Finding the pressure at which the change in volume per atom of ZnSiN2 (P3m1) is -3.35 %, within 0.10 %, took several PBE calculations in VASP, which I describe below. The settings open to us are 1.5, 3, 4.5 and 6 GPa, and no other values can be run.

The first setting was 3 GPa, with a result of -1.72 %. The value was too high. A single run says nothing about the direction, so the second run went to 1.5 GPa, where the result was -0.88 %.

Drawing a straight line through the last two results puts the target at roughly 5.9 GPa. The closest setting I could use was 6 GPa, and there the result was -3.28 %. Since this lies within the tolerance, the search was complete after three runs.